### Locating a crystal with a specified formation energy among crystals that contain nickel

Among 11 crystals that contain nickel, we look for one whose formation energy lies within 0.050 eV/atom of −0.687 eV/atom. The calculations use GPAW 26.7.0 at the PBEsol level, one candidate at a time. The mean nearest-neighbour distance of each candidate is known from earlier calculations and is listed below.

<table>
<tr><th>candidate</th><th>mean nearest-neighbour distance (Å)</th></tr>
<tr><td>AlNi4 (I4/m)</td><td>2.437</td></tr>
<tr><td>CaHfNi4Si4 (C2/m)</td><td>2.381</td></tr>
<tr><td>TaNb2Al7Ni2 (Cm)</td><td>2.645</td></tr>
<tr><td>Fe4Ni (C2/m)</td><td>2.421</td></tr>
<tr><td>FeNi (WC type)</td><td>2.480</td></tr>
<tr><td>NiRuSi2 (P2_1)</td><td>2.371</td></tr>
<tr><td>Al6Co2Ni (P-3m1)</td><td>2.429</td></tr>
<tr><td>V2FeCoNi6Pd6 (I-42m)</td><td>2.563</td></tr>
<tr><td>FeNiBi2O6 (R3)</td><td>2.008</td></tr>
<tr><td>La2VNiO6 (P4/mmm)</td><td>2.055</td></tr>
<tr><td>Co2NiRh (Cmmm)</td><td>2.523</td></tr>
</table>

The search draws on a trend seen in earlier results for crystals that contain nickel, where a larger mean nearest-neighbour distance mostly comes with a higher formation energy. For the first candidate, V2FeCoNi6Pd6, the result is −0.083 eV/atom. Too high. The next choice is Fe4Ni, whose mean nearest-neighbour distance of 2.421 Å is smaller, and it yields 0.035 eV/atom. The result for Fe4Ni moved away from the target, contrary to the rule of thumb, so the mean nearest-neighbour distance does not determine the outcome on its own. The search continues. Since the value is too high, NiRuSi2 is tried next because of its smaller mean nearest-neighbour distance of 2.371 Å. Its result is −0.666 eV/atom. This crystal meets the target of −0.687 eV/atom, which concludes the search after three runs.